The question here is which pressure gives Ti2CN (P4/mmm) a lattice parameter a of 3.039 Å, within 0.001 Å. We calculate the lattice parameter a with LAK, using VASP. We can only run the calculations at 0, 2, 4, 6 and 8 GPa.

We start at 0 GPa and obtain 3.051 Å. The current value is too high, and pressure usually shortens the lattice parameters. The next setting is therefore 2 GPa. It returns 3.045 Å.

A linear estimate from the last two points puts the target at about 4.0 GPa. The closest setting available is 4 GPa, and it yields 3.038 Å. Since the value is within the tolerance, the search ends.